## Matching a chosen minimum optical phonon frequency within crystals of four elements

Aim: among 11 crystals of four elements, find one with a minimum optical phonon frequency of 43.0 cm⁻¹, within 3.0 cm⁻¹. Candidates are calculated one by one with PET-OMat-S in UPET. Each candidate has a known bulk modulus from earlier calculations. They are as follows.

```
candidate    structure  bulk modulus (GPa)
TaAlCoIr          P4mm              214.78
AlB3As2P2          R3m              107.23
Al5Sb2As2P         R3m               59.72
CrWMo6N8            Pm              346.97
TiWCS            P-6m2              192.93
TiTa2NbO8         Cmmm              206.45
Ga5Sb3AsP          R3m               50.77
ZrTi3MoN5          R3m              268.66
Mg2Co3Ni3C2       Pmmm              185.16
Ti3VWC5            R3m              269.35
Nb2CrWN4          Amm2              312.10
```

For crystals of four elements, earlier results link a higher bulk modulus with a higher minimum optical phonon frequency in most cases. That trend steers the choice of candidate.

For TiWCS, the first candidate, the minimum optical phonon frequency is 61.9 cm⁻¹.

Since the value is too high, AlB3As2P2 is chosen for its lower bulk modulus of 107.23 GPa. Its result is 73.0 cm⁻¹.

For AlB3As2P2, the result moved away from the target rather than towards it. Bulk modulus is therefore not the whole story. The search continues. Since the value is too high, Ga5Sb3AsP is chosen for its lower bulk modulus of 50.77 GPa. Its result is 34.4 cm⁻¹.

A straight line through the last two results puts the target at a bulk modulus of about 63.35 GPa. Of those left, Al5Sb2As2P comes nearest (59.72 GPa) and gives 41.7 cm⁻¹.

That result meets the target of 43.0 cm⁻¹, and the search stops after four runs.